## Protocol: the biaxial strain in the (110) plane needed for a target Fermi velocity of Mn2FeCo (P4mm)

At which biaxial strain in the (110) plane does the Fermi velocity of Mn2FeCo (P4mm) come to 1.88 ×10⁵ m/s, within 0.01 ×10⁵ m/s? I settle this with PBEsol calculations in GPAW 26.7.0. I took the crystal structures from a previous relaxation with PBE. My calculations are restricted to the settings -1.5, 0, +0.75 and +1.5 %, so I cannot evaluate any value in between.

I start at -1.5 %. The result is 1.82 ×10⁵ m/s. The first run, at the extreme end of the available settings, gave a result that was too low, so only the settings on one side of it remain. I continue with 0 %, which gives 1.85 ×10⁵ m/s. The linear estimate from the last two runs is about +1.50 %. The closest setting is +1.5 %. It gives 1.91 ×10⁵ m/s. A straight line through the last two runs reaches the target at about +0.75 %. The nearest available setting is +0.75 %, which gives 1.88 ×10⁵ m/s. This is within the tolerance, so I stop here.